We look for the biaxial strain in the (0001) plane at which WTeSe (P-6m2) has an in-plane stress of 1.58 GPa, within 0.30 GPa. The runs use r2SCAN+D3(BJ) in the unnamed plane-wave code. The calculations are restricted to the settings -1.5, -0.75, +0.75 and +1.5 %.

First run: -1.5 %, result -3.13 GPa.
The current result is too low. It is known that more stretching needs more tensile stress. The search therefore moves to +0.75 %, which yields 1.49 GPa.
The deviation from the target 1.58 GPa is within the tolerance. The search ends here.